**Density across crystals of the CsCl type and the search for a target value**

Using PBEsol+D3 in GPAW, the density of 10 crystals of the CsCl type is calculated one at a time until one comes to 7.309 g/cm³, within 0.200 g/cm³.

Below, each candidate is listed with its mean atomic mass, which was known beforehand.

```
candidate	mean atomic mass (u)
AlCu	45.26
TiCo	53.40
InPd	110.62
TiAl	37.42
NbRu	96.99
AlNi	42.84
TlI	165.64
TiAu	122.42
AlRu	64.03
InRh	108.86
```

Among crystals of the CsCl type, a higher mean atomic mass has mostly gone with a higher density in earlier results. That helped decide which candidate to try.

The first candidate was AlRu, with a density of 8.235 g/cm³. Too high, so the search moved to a lower mean atomic mass. The next candidate, TiCo with 53.40 u, gave 7.209 g/cm³. That matches the target of 7.309 g/cm³ within the tolerance, so this is the crystal I was looking for. It took two runs to find it.